We set out to find which of 10 crystals of space group P31m that contain oxygen has a lattice parameter c of 5.246 Å, within 0.020 Å, calculating the lattice parameter c with PBEsol in the unnamed plane-wave code for one candidate at a time.

The following table lists the candidates together with their mean atomic mass, known in advance.

| candidate | mean atomic mass (u) |
|---|---|
| Mg3Zn2CdO6 | 34.3 |
| K3As5O9 | 37.4 |
| Na6S5O | 26.2 |
| MgCd3Cu2O6 | 48.7 |
| MgZn3Cd2O6 | 45.1 |
| Mg2Zn3CdO6 | 37.8 |
| Rb3As5O9 | 45.6 |
| MgCd3Co2O6 | 47.9 |
| MgZn2Cd3O6 | 49.0 |
| Cs3As5O9 | 54.0 |

The selection was guided by the trend seen earlier for crystals of space group P31m that contain oxygen, in which a higher mean atomic mass mostly comes with a larger lattice parameter c.

The first candidate was MgCd3Cu2O6, whose lattice parameter c came out as 5.587 Å. With the value above the target, we moved to K3As5O9, whose mean atomic mass of 37.4 u is lower, and found 5.708 Å. The result for K3As5O9 moved away from the target, contrary to the rule of thumb, so the mean atomic mass is evidently not all that counts. We continued the search from there. Since the value lay above the target, the next candidate was Na6S5O, which has a lower mean atomic mass of 26.2 u, and its calculation returned 5.206 Å. Since the value lay below the target, the next candidate was Mg3Zn2CdO6, which has a higher mean atomic mass of 34.3 u, and its calculation returned 5.227 Å. That matches the target of 5.246 Å, and the search was complete.